A screen of crystals of space group Pmn2_1 by band gap

Using rev-vdW-DF2 in VASP 6.6.1, we calculate the band gap of 13 crystals of space group Pmn2_1 one by one until one reaches 0.922 eV, within 0.200 eV. Values of the formation energy for all candidates, known from earlier calculations, are given here.

```
candidate  formation energy (eV/atom)
SiSnSe2F2                      −1.316
SiP2C                           0.369
WSnTe4                          0.015
GeSnPI                         −0.300
CdSe4S                          0.030
CuGeSeS                        −0.250
MgGeF4                         −2.790
Ge2AsF                         −0.656
Pb2SeS                         −0.608
TaCrTe4                        −0.224
GeSnSeS                        −0.425
MgSnF4                         −2.890
MgPbF4                         −2.947
```

To choose among the candidates, we use what earlier results for crystals of space group Pmn2_1 show: a higher formation energy mostly comes with a smaller band gap. First calculated is SiP2C, and the result is 0.000 eV. The result falls short, and the next choice is GeSnPI, whose formation energy of −0.300 eV/atom is lower. It yields 0.878 eV. This is close enough to 0.922 eV, so this crystal is the answer to the search.